### Adjusting the biaxial strain in the (0001) plane to set the in-plane stress of In5Sb2As2P (R3m)

Calculations at the PBE level in VASP were used to locate the biaxial strain in the (0001) plane at which In5Sb2As2P (R3m) attains an in-plane stress of 1.8 GPa, to within 0.2 GPa. Runs can be carried out only at -3, -1.5, +1.5 and +3 %, with no intermediate settings.

The first run, at +3 %, gives 2.5 GPa.

So far the value is too high. It is known that more stretching needs more tensile stress, and the search therefore continues with +1.5 %, for which we obtain 1.3 GPa.

No available setting reproduces 1.8 GPa within the tolerance. The results for the neighbouring settings +1.5 % and +3 % enclose the target, and the one for +1.5 %, 1.3 GPa, comes closest. Interpolating linearly between them places the target at about +2.1 %.